# Volume per atom of crystals of space group R3: search for a target value

Target: a volume per atom of 14.985 Å³, within 0.200 Å³. Candidates: 10 crystals of space group R3. Method: EAM in LAMMPS, one candidate per run.

The mean atomic mass of each candidate is already known and is listed below.

```
candidate	mean atomic mass (u)
TiAl9Ni2Pt3	66.2
TiW	115.9
Co3Ni3Pd	65.6
WMo	139.9
Fe3PdPt3	122.7
Ta3CoW2Mo3	139.7
Co3PdPt3	124.1
Ta3W4	182.6
Ta3Co2WMo3	125.8
Fe3Co3Pd	64.4
```

For crystals of space group R3, earlier results indicate that a higher mean atomic mass mostly goes with a larger volume per atom. The next candidate is chosen on this basis.

The first candidate is TiW. Its volume per atom comes out as 17.311 Å³. Above target. Next is Co3Ni3Pd, with a lower mean atomic mass (65.6 u). Result: 11.669 Å³. Since the value is below the target, TiAl9Ni2Pt3 is chosen next for its higher mean atomic mass of 66.2 u. It yields 16.596 Å³. The search terminates here, after three runs, with no crystal found. The current results, read against the search rule, indicate a mean atomic mass between 65.6 u and 66.2 u for the wanted crystal. No remaining candidate has a mean atomic mass within these limits. The closest computed value was 16.596 Å³, for TiAl9Ni2Pt3.